The task was to find the pressure at which the lattice parameter b of Sr3ZrHfTiO9 (Amm2) reached 5.6160 Å, within 0.0060 Å. This was determined with r2SCAN calculations in VASP 6.6.1. Only the settings 0, 3, 6 and 12 GPa were available for runs.

The search started at 0 GPa, which gave 5.7326 Å.

The last result was too high. The next setting, 3 GPa, was chosen on the side indicated by the fact that pressure usually shortens the lattice parameters. It gave 5.7007 Å.

By linear estimate from the two latest runs, the target lay near 11.0 GPa. The next run used 12 GPa and gave 5.6178 Å.

The result met the target of 5.6160 Å within the tolerance, so no further runs were made.